Using MACE-MPA-0 in MACE, we calculated the maximum zone-centre phonon frequency without LO shift of one candidate at a time, looking among 10 crystals of space group P4/mmm for a value of 198 cm⁻¹ within 20 cm⁻¹.

The table below listed the candidates with their mean atomic mass, which was known before the search began.

```
candidate   mean atomic mass (u)
Sr2Hf3PbO9                  70.8
NbAl5Co4                    46.4
Al3Ag                       47.2
Sr2AlBiO6                   50.7
Er2ZnSi                    107.0
Fe6Pd5Pt                    88.5
Sr2MnCoO5                   41.0
Nb2PtRu                    120.5
Ca2ScNbO6                   31.4
Sr2TiBiO6                   52.8
```

Earlier data on crystals of space group P4/mmm showed a higher mean atomic mass mostly paired with a lower maximum zone-centre phonon frequency without LO shift. The next candidate was chosen with this in mind. The search started with Sr2MnCoO5. Its maximum zone-centre phonon frequency without LO shift was 574 cm⁻¹. Since the last result was too high, a candidate with a higher mean atomic mass was taken. For Fe6Pd5Pt (88.5 u), 230 cm⁻¹ was obtained. The last value exceeded the target, so Er2ZnSi, with its higher mean atomic mass of 107.0 u, was calculated next, giving 199 cm⁻¹. This crystal fell within the tolerance, so the search was complete after three runs.